Using LDA in GPAW 26.7.0, we look for the biaxial strain in the (001) plane that brings the mean nearest-neighbour distance of VCoSi (half-Heusler) to 2.325 Å, within 0.001 Å. The answer has to come from a fixed set of settings, because runs are possible only at 0, +1, +2 and +3 %.

We start with 0 % and obtain 2.306 Å.

So far the result is too low. We know that stretching a crystal usually moves its atoms apart. This points us to +2 %, and the run there gives 2.325 Å. The result matches 2.325 Å within the tolerance, which ends the search.